The task is to find, among 10 crystals of space group P6_3/mmc that contain oxygen, one with an effective hole mass of 0.946 mₑ, within 0.070 mₑ. Candidates are calculated one by one with r2SCAN in GPAW 26.7.0.

For each candidate, the band gap is known from earlier calculations. The table shows these values.

```
candidate   band gap (eV)
ScAlCd4O7            0.72
AlInO3               3.05
AlInCd2O5            0.73
Mg4ScAlO7            4.30
LuAlO3               4.20
YInCd2O5             1.43
Ba3Ta2PbO9           3.35
Ba3SrTa2O9           4.44
LiO                  2.82
GaInO3               2.11
```

We rely on a trend seen in crystals of space group P6_3/mmc that contain oxygen. There, the effective hole mass is mostly smaller when the band gap is larger. The trend applies only to crystals of space group P6_3/mmc that contain oxygen.

1. First comes AlInCd2O5. The calculated effective hole mass is 2.050 mₑ.
2. Since the result is too high, the next choice is GaInO3, with a larger band gap of 2.11 eV. The calculation gives 1.549 mₑ.
3. By a linear estimate, the target corresponds to a band gap of about 3.77 eV. Among those left, Ba3Ta2PbO9 (3.35 eV) is closest. The calculation gives 0.930 mₑ.

Its result lies within the tolerance of the target value, 0.946 mₑ. This crystal is the one sought.